### Adjustment of the Fermi velocity of Hg2AsF (P-6m2) by biaxial strain in the (0001) plane

This entry records the search for the biaxial strain in the (0001) plane at which the Fermi velocity of Hg2AsF (P-6m2) reaches 6.176 ×10⁵ m/s, within 0.020 ×10⁵ m/s. Each run is an LAK calculation performed in VASP. All structures used here were previously relaxed with PBE. Calculations are available only at the following settings: -1.5, -0.75, 0, +0.75 and +1.5 %.

Starting at -0.75 %, the value obtained is 6.444 ×10⁵ m/s. This is above the target. Since a single run does not show which direction to take, a second run is made at -1.5 %. It gives 6.579 ×10⁵ m/s. A linear estimate based on the last two results places the target near +0.74 %. The closest setting that can be used is +0.75 %, and it yields 6.214 ×10⁵ m/s. The last step moved the value in the right direction but not far enough, so the next run is made further on, at +1.5 %. It gives 6.114 ×10⁵ m/s. The search ends without a setting that satisfies the tolerance. The results for +0.75 % and +1.5 %, which are adjacent among the available settings, bracket the target of 6.176 ×10⁵ m/s, yet both fall outside the tolerance. The nearest result is 6.214 ×10⁵ m/s, at +0.75 %. A straight line between the two points meets the target at approximately +1.04 %.